### Finding the pressure that gives LaYO3 (P3m1) a chosen lattice parameter a

The pressure is varied until the lattice parameter a of LaYO3 (P3m1), calculated with PBEsol in Quantum ESPRESSO, lies within 0.002 Å of 3.751 Å. The choice is limited to 0, 1.5, 3 and 6 GPa, since runs are possible only there.

The first run, at 0 GPa, gives 3.782 Å. So far the result is too high, and pressure usually shortens the lattice parameters. The search therefore continues with 3 GPa, giving 3.766 Å. Through the last two results, a straight line meets the target at about 5.8 GPa, so the next run is at 6 GPa. It gives 3.751 Å. That lies close enough to the target of 3.751 Å, and the search stops here.